Which of these 12 crystals that contain zinc reaches an effective hole mass of 2.163 mₑ, within 0.020 mₑ? We find out by running PBE+D3(BJ) in CP2K 2026.2 on one candidate after another.

Here is the minimum direct gap for each candidate, taken from earlier calculations.

```json
[
  {"candidate": "Zn4Te2SeS", "structure": "Pm", "minimum direct gap (eV)": 0.340},
  {"candidate": "MgZnSn2O6", "structure": "R3", "minimum direct gap (eV)": 1.806},
  {"candidate": "ZnCdTe2", "structure": "P3m1", "minimum direct gap (eV)": 0.782},
  {"candidate": "Mg4ZnSe5", "structure": "I4/m", "minimum direct gap (eV)": 1.240},
  {"candidate": "ZnSn3O4", "structure": "P4mm", "minimum direct gap (eV)": 1.315},
  {"candidate": "MgZn2Cd2Te5", "structure": "R3m", "minimum direct gap (eV)": 0.781},
  {"candidate": "ZnCd2HgS4", "structure": "P3m1", "minimum direct gap (eV)": 0.643},
  {"candidate": "MgZn2CdTe4", "structure": "Cm", "minimum direct gap (eV)": 1.096},
  {"candidate": "ZnHgI4", "structure": "P-4m2", "minimum direct gap (eV)": 1.499},
  {"candidate": "MgZn4O5", "structure": "R3m", "minimum direct gap (eV)": 0.935},
  {"candidate": "MgZn2CdO4", "structure": "Cm", "minimum direct gap (eV)": 0.720},
  {"candidate": "ZnSnSe2", "structure": "R3m", "minimum direct gap (eV)": 0.673}
]
```

Earlier results for crystals that contain zinc show that those with a larger minimum direct gap mostly have a larger effective hole mass. We use this to guide the choice.

We begin with MgZn2Cd2Te5, which gives 0.215 mₑ. Too low, so we move to a larger minimum direct gap and try MgZnSn2O6 (1.806 eV), which gives 2.152 mₑ. This is the crystal we were looking for, found after two runs.